For Sc3InO6 (Pm), the pressure giving a volume per atom of 11.684 Å³, with a tolerance of 0.030 Å³, was searched for. The calculations were carried out at the PET-OMAD-S+D3(BJ) level using UPET. Only the settings 0, 2, 4 and 8 GPa can be used for the runs.

Initially, 4 GPa was used, and 11.909 Å³ was obtained.

A value that is too high has been obtained up to this point. Since pressure lowers the volume per atom, the setting 8 GPa is selected next, and the result is 11.665 Å³.

The tolerance is met, and the search is concluded with two runs in total.

By interpolation between the runs, exactly 11.684 Å³ would be reached at about 7.69 GPa.